Which biaxial strain in the (001) plane gives Ti3Co2Ni2Si5 (Pmm2) the density we want

At what biaxial strain in the (001) plane does the density of Ti3Co2Ni2Si5 (Pmm2) come to 4.965 g/cm³ (within 0.009 g/cm³)? To find out, we ran MACE-MPA-0 calculations in MACE 0.3.16. Only a fixed set of settings is available for runs, namely 0, +1, +2 and +3 %.

The first result, at +3 %, is 4.948 g/cm³.

Running +1 % next gives 5.040 g/cm³. The choice of side comes from the fact that stretching a crystal usually lowers its density, and the value before it was too low.

We now know the target is somewhere between +1 % and +3 %. A run at +2 % gives 4.995 g/cm³.

Neither +2 % nor +3 % gets within the tolerance, even though the target of 4.965 g/cm³ lies between their results and no other setting sits between them. +3 % comes closest with 4.948 g/cm³. Drawing a straight line between the two results gives about +2.6 % for the target.